Locating a crystal of a given defect formation energy among silicon vacancies

We ask which of 8 silicon vacancies has a defect formation energy of 2.98 eV, within 0.20 eV, and calculate the defect formation energy one candidate at a time with PBEsol in VASP. Each candidate already has a calculated outward shift of the neighbours, shown in the table.

| candidate | crystal structure | defect | mean outward shift of neighbours (Å) |
|---|---|---|---|
| Ge2SiN4 | I-42d | Si vacancy, cell of 27 atoms | 0.06 |
| Ta2Si | I4/mcm | Si vacancy, cell of 23 atoms | -0.07 |
| WMo3Si8 | C2/m | Si vacancy (site 4 of 4), cell of 35 atoms | -0.02 |
| SiC | Imm2 | Si vacancy, −3% biaxial strain in the (110) plane, cell of 31 atoms | 0.09 |
| TaNiSi | half-Heusler | Si vacancy, cell of 23 atoms | 0.08 |
| SrTiSi2 | Pmc2_1 | Si vacancy (4-fold site), cell of 31 atoms | -0.07 |
| ZrTiSi4 | P2/c | Si vacancy (next to 5 Si, 1 Ti and 4 Zr), cell of 35 atoms | 0.00 |
| Si7C | Amm2 | Si vacancy (site 5 of 5), cell of 31 atoms | -0.52 |

Among silicon vacancies, a larger outward shift of the neighbours mostly goes with a higher defect formation energy, according to earlier results. The search uses this to pick the next candidate.

We begin with the Si vacancy in Si7C, which gives 1.33 eV.

Since the value lies below the target, we choose a larger outward shift of the neighbours and calculate the Si vacancy in Ta2Si (-0.07 Å), which gives 1.82 eV.

Too low. The next candidate, the Si vacancy in ZrTiSi4, has a larger outward shift of the neighbours (0.00 Å) and yields 2.59 eV.

A linear estimate from the last two results suggests an outward shift of the neighbours of about 0.04 Å. Among those left, the Si vacancy in Ge2SiN4 is closest with 0.06 Å. Its result is 10.76 eV.

The screening stops at this point. For the target of 2.98 eV, the results so far and the guiding rule call for an outward shift of the neighbours between 0.00 Å and 0.06 Å. None of the candidates still untried lies in that interval. Of the crystals computed, the Si vacancy in ZrTiSi4 comes closest, with 2.59 eV.